A target density of 2.254 g/cm³ for Si (P6_3/mmc), within 0.010 g/cm³, is approached by varying the biaxial strain in the (10-10) plane, with each run computed using r2SCAN in GPAW. No settings other than -3, -1.5, 0, +1.5 and +3 % were available for the calculations.

The first run, at 0 %, gives 2.307 g/cm³. The current value was too high. Given that stretching a crystal usually lowers its density, a run at +1.5 % was carried out, and 2.253 g/cm³ was found. This result is within the tolerance, so the search was concluded. Interpolation between the runs places a value of exactly 2.254 g/cm³ at about +1.47 %.